Runs with PBE in GPAW are used to find the biaxial strain in the (001) plane at which Ge4TeSeS2 (Pm) has a minimum direct gap of 0.794 eV, to within 0.002 eV. The structures used had previously been relaxed with rev-vdW-DF2. Calculations are available only at the following settings: -1, 0, +1 and +2 %.

The first setting tried is 0 %, and the value there is 0.791 eV.

That falls short of the target, but one point alone does not indicate which way to go. A second run at +2 % gives 0.818 eV.

The results at 0 % and +2 % lie on either side of the target. A run at +1 %, between them, gives 0.795 eV.

The result agrees with the target of 0.794 eV within the tolerance, so the search stops here.

The following table gives each of these runs in turn, in the order in which they were carried out.

```json
[
  {"strain (%)": 0, "minimum direct gap (eV)": 0.791},
  {"strain (%)": 2, "minimum direct gap (eV)": 0.818},
  {"strain (%)": 1, "minimum direct gap (eV)": 0.795}
]
```